**Search for a target electron affinity among films that contain sulfur**

Calculations with PBEsol in VASP, carried out for one candidate at a time, are used to find which of 16 films that contain sulfur has an electron affinity of 3.74 eV within 0.06 eV.

From earlier calculations, the candidates have the following values of band gap.

\begin{tabular}{lrrr}
\hline
candidate & crystal structure & film & band gap (eV) \\
\hline
NaYbS2(11-20) & R-3m & 7.7 Å & 2.52 \\
TiCdCu2S4(100) & I-42m & 13.6 Å & 0.57 \\
Ir2SbAsS2(001) & P2\_1 & 11.8 Å & 0.38 \\
CuAgS(010) & Cmcm & 6.7 Å & 0.47 \\
Cd4TeSeS2(010) & Cm & 10.7 Å & 1.37 \\
Zn4SeS3(010) & Cm & 3.8 Å & 3.05 \\
PbS(110) & rock salt & 16.7 Å & 0.80 \\
MgCdSeS(11-20) & P3m1 & 16.7 Å & 1.98 \\
Cd5TeS4(11-20) & R3m & 4.2 Å & 2.08 \\
CdBiS2Cl(001) & Pnma & 18.8 Å & 0.95 \\
BaSn2PbS4(010) & C2/m & 10.5 Å & 0.81 \\
MgHg2Te2S(11-20) & P3m1 & 8.9 Å & 1.06 \\
Sn2SeS(11-20) & R-3m & 8.3 Å & 0.73 \\
Zn2CdSeS2(11-20) & P3m1 & 3.9 Å & 2.42 \\
Mg3Te2S(11-20) & P3m1 & 8.7 Å & 2.42 \\
Mg2ZnCdS4(11-20) & R-3m & 7.4 Å & 1.10 \\
\hline
\end{tabular}

For films that contain sulfur, previous results show a smaller electron affinity in most cases where the band gap is larger. This relation directs the search.

Zn2CdSeS2(11-20) is taken first and gives 3.57 eV. This is too low, so a crystal with a smaller band gap is taken next: Cd5TeS4(11-20), whose band gap is 2.08 eV. It gives 3.74 eV. With its result inside the tolerance, this crystal is the one sought, and no further candidates are examined.